The aim is to find the biaxial strain in the (001) plane giving Zn3As2 (Ia-3) a mean nearest-neighbour distance of 2.494 Å, accurate to 0.001 Å. Each run is a PET-OMat-S calculation in UPET 0.3.1. We can run calculations at -2, -1, 0, +1 and +2 % and at no other settings.

We start at −2 %, which gives 2.478 Å. So far the result is too low, and we know that stretching a crystal usually moves its atoms apart. That points to 0 % as the next setting. It gives 2.491 Å. The result moved towards the target without reaching it, so +2 %, further along, is next. It yields 2.501 Å. On a straight line through the two most recent points, the target would be met at about +0.6 %. The closest available setting, +1 %, gives 2.496 Å. No setting meets the tolerance. The target of 2.494 Å lies between the results for 0 % and +1 %, which are neighbours among the available settings, but neither is close enough. The nearer of the two is +1 %, at 2.496 Å. A straight line between the two results reaches the target at about +0.6 %.